In this part we want to find the pressure at which the density of YGeSbS4 (I-4m2) reaches 4.46 g/cm³, within 0.01 g/cm³. To answer this we ran calculations with PBEsol in VASP 6.6.1. Only the settings 0, 1, 2 and 3 GPa were possible for the runs.

The first run, at 0 GPa, gives 4.33 g/cm³. So far the value is too low. We know that pressure raises the density, so the next step was 2 GPa, which gave 4.46 g/cm³. This is close enough to 4.46 g/cm³, and we are done after two runs.